We want to find the strain along [100] under uniaxial stress at which the volume per atom of Mg2ZnO3 (I4/mmm) reaches 9.263 Å³, within 0.008 Å³. To answer this, we run calculations with LDA in SIESTA. The calculations are possible at -1.6, -0.8, 0, +0.8 and +1.6 % and at no other setting.

We begin with a run at −0.8 %, which gives 9.179 Å³. The current value is too low, and stretching a crystal usually gives it more volume. The next setting is therefore +0.8 %. It returns 9.264 Å³. The result falls within the tolerance, so no further run is needed.